**Tuning the lattice parameter a of Te (P3_121) by share of Te replaced by Se**

This search seeks the share of Te replaced by Se for which Te (P3_121) has a lattice parameter a of 4.43 Å, with a tolerance of 0.01 Å. Each run is an rVV10 calculation performed in the unnamed code. Calculations are available only at the following settings: 0, 33.3, 50, 91.7 and 100 %.

A first calculation is made at 0 % and returns 4.53 Å.

The initial calculation was made at an extreme setting and produced a value above the target. This leaves only settings on one side, and the search proceeds to 33.3 %, for which the result is 4.43 Å. The target of 4.43 Å is thereby met within the tolerance, and the search stops here.